## Searching crystals of space group R3m that contain oxygen for a target band gap

The aim was to find, among 13 crystals of space group R3m that contain oxygen, a crystal with a band gap of 2.641 eV within 0.200 eV. Calculations used PBEsol in the unnamed plane-wave code, one candidate after another.

Earlier calculations give the formation energy of every candidate. These values are listed below.

```
candidate    formation energy (eV/atom)
InGaZnO4                         -1.704
LuYO2F2                          -3.890
TiWCO                            -1.153
RbLiTaNbO6                       -2.589
K2BrClO6                         -0.775
Zn4Se3O                          -0.716
Mg3ZnSiSnO8                      -2.334
Zn3AlInO6                        -1.865
Al2CO                            -1.082
BiFeO3                           -1.204
Sc2O3                            -3.501
AlSbO3                           -2.133
CaTiO3                           -3.193
```

We guided the choice by a trend seen in earlier results for crystals of space group R3m that contain oxygen. Those with a higher formation energy mostly show a smaller band gap.

The first candidate is LuYO2F2. Its band gap is 5.075 eV.

The value is too high. The next candidate, Mg3ZnSiSnO8, has a higher formation energy of -2.334 eV/atom and gives 2.250 eV.

The linear estimate for the formation energy is -2.549 eV/atom. Among those left, RbLiTaNbO6 is closest, at -2.589 eV/atom. Its value is 2.592 eV.

The result is within the tolerance, so the search ends with this crystal after three runs.